For CuAuSn2 (R3), the share of Au replaced by Pd is sought at which the elastic constant C13 equals 63.6 GPa, within 0.5 GPa. Calculations with PET-MAD-S 1.6, carried out in UPET 0.3.1, provide the answer. The available settings are restricted to 0, 33.3, 66.7 and 100 %, and no intermediate values can be computed.

The search begins at 0 %, where the value obtained is 53.2 GPa. A value that is too low at the extreme setting used first confines the search to one side. Accordingly, the next run is made at 33.3 % and gives 54.8 GPa. The previous step was in the correct direction but insufficient. Continuing to 66.7 % gives 59.1 GPa. The direction was right, the distance too small. A run at 100 %, beyond the last setting, gives 63.5 GPa. The result is thus close enough to the target, and the search is complete after four runs.